Screening of crystals of space group P-6m2 for a specified elastic constant C11

To determine which of 9 crystals of space group P-6m2 has an elastic constant C11 of 132 GPa (tolerance 10 GPa), successive PET-OMAD-S calculations were performed in UPET, one candidate at a time.

Values of mean nearest-neighbour distance for each candidate, taken from earlier calculations, are listed below.

| candidate | mean nearest-neighbour distance (Å) |
|---|---|
| Zn3InAs2P | 2.470 |
| TiAlMoC | 2.268 |
| Zr4AlInN2 | 2.445 |
| NbVN2 | 2.112 |
| TaNb2P3 | 2.521 |
| Hf3MoN4 | 2.201 |
| Al2CuPt | 2.582 |
| Al4AsPS3 | 2.423 |
| AlGaPN | 2.228 |

Earlier data for crystals of space group P-6m2 suggest that the mean nearest-neighbour distance and the elastic constant C11 vary in opposite directions: where the mean nearest-neighbour distance is larger, the elastic constant C11 is mostly lower. The choice of candidates followed this pattern.

TiAlMoC was calculated first, with an elastic constant C11 of 286 GPa. With the result above the target, the search moved to Zn3InAs2P, whose mean nearest-neighbour distance is larger at 2.470 Å, and obtained 108 GPa. Fitting a straight line to the last two results suggests a mean nearest-neighbour distance of roughly 2.443 Å. Zr4AlInN2, at 2.445 Å, is the closest of the candidates left and gave 234 GPa. The search was therefore concluded without a match. The results, taken together with the guiding rule, place the mean nearest-neighbour distance of the sought crystal between 2.445 Å and 2.470 Å, whereas no remaining candidate lies in that interval. Of the crystals examined, Zn3InAs2P came nearest, with 108 GPa.